We determine the biaxial strain in the (010) plane at which the volume per atom of NbPb2BiO6 (Amm2) reaches 17.08 Å³ to within 0.03 Å³, using MACE-MPA-0 calculations in MACE 0.3.16. The search is restricted to the discrete settings -3, -2, -1 and 0 %.

An initial run at 0 % yields 17.61 Å³. The present value is too high. Because stretching a crystal usually gives it more volume, the appropriate next setting is -1 %, and this yields 17.42 Å³. From a linear estimate through the last two points, the target should lie at roughly -2.8 %. At -3 %, the closest available setting, we obtain 17.08 Å³. The result agrees with 17.08 Å³ to within the tolerance, so the search ends here, after three runs in total.